The density of crystals of space group P3m1: a targeted search

Among 16 crystals of space group P3m1, a crystal is sought whose density equals 4.0 g/cm³ to within 0.1 g/cm³. Candidates are calculated one after the other with r2SCAN+D3(BJ) in VASP 6.6.1. The known mean atomic masses of the candidates are listed in the table below.

```
candidate	mean atomic mass (u)
Ga6SbAs5	76.23
Sn3Se4S2	81.79
Na2Ga2TeSe3	68.74
Bi3Sb3Se4S2	114.35
Al2InBP4	37.94
Ga3InTe4	104.30
Al4TeSe2S	53.19
Al3B5N8	15.44
RbKGeF6	34.58
GaIn3Se3S	85.39
Ti4Se7S	64.69
GaIn3Te4	115.57
CdZnS2	60.48
AlSiPS	29.53
NbMo3Se3S5	64.83
In8TeSe4S3	91.14
```

Within crystals of space group P3m1, earlier results show a higher density mostly accompanying a higher mean atomic mass, which guides the selection. For GaIn3Te4, the first candidate, the calculated density is 5.6 g/cm³. This is too high, so a crystal with a lower mean atomic mass is taken next: Ga6SbAs5, whose mean atomic mass is 76.23 u. It gives 5.4 g/cm³. With the value too high, RbKGeF6 is chosen next for its lower mean atomic mass of 34.58 u. Its result is 4.0 g/cm³. This crystal is therefore the one sought, and the search ends.